One candidate at a time, the density of 12 crystals of three elements is calculated with PET-MAD-S 1.6 in UPET until one comes to 4.7 g/cm³ within 0.3 g/cm³. The table gives the known mean atomic mass for every candidate.

```
candidate  structure  mean atomic mass (u)
Lu3InN4         Cmmm                  87.0
Hg3Pt2Sn         R3m                 185.1
YAsO4         I4_1/a                  38.0
YScF6          P-3m1                  31.0
Al2SeS        Pmn2_1                  41.2
GeSnPb4         P3m1                 170.0
In5Sb4As        Imm2                 113.6
LiZnN       P4_2/mmc                  28.8
SnPb4Te5        R-3m                 158.6
AgGaS2         I-42d                  60.4
WMoSi4        P4/nmm                  65.4
Sc2CN         P4/mmm                  29.0
```

Earlier results for crystals of three elements show that those with a higher mean atomic mass mostly have a higher density, which guides the choice. A first calculation, for Hg3Pt2Sn, gives 13.7 g/cm³. Too high, so the search moves to a lower mean atomic mass and takes LiZnN, with 28.8 u. The result is 4.9 g/cm³. The search ends with this crystal, which meets the target after two runs.